Among 14 crystals of space group Cm, we look for one with a minimum direct gap of 2.8 eV, to within 0.1 eV. Calculations use rSCAN in VASP, one candidate per run. All structures used here come from a prior relaxation with PBE. Here are the candidates with their known mean atomic masses:

```
candidate   mean atomic mass (u)
Al2In3BP6                     50
MgGe2PbN4                     54
Ge2Bi2Te5                    133
GaIn2BN4                      46
Ga4InAs4P                     72
Al2In3BN6                     41
AlGa3O6                       33
CdPbSeS                      108
Ca4LiGaAs4                    54
HfGeSn2O8                     51
ZnCdSeS                       72
AlGa2InO6                     38
Cd4HgTe3S2                   110
MgZn5O6                       37
```

Among crystals of space group Cm, a higher mean atomic mass has mostly gone with a smaller minimum direct gap in earlier results, and this guides which candidate we try.

1. First up is MgGe2PbN4, which gives 1.8 eV.
2. That's too low, so next is a crystal with a lower mean atomic mass: AlGa3O6, at 33 u. It gives 3.1 eV.
3. Following a straight line through the last two points, we look for a mean atomic mass near 38 u. That leads to AlGa2InO6 (38 u), with a result of 2.8 eV.

The result is close enough to 2.8 eV, so we have found the crystal we were after.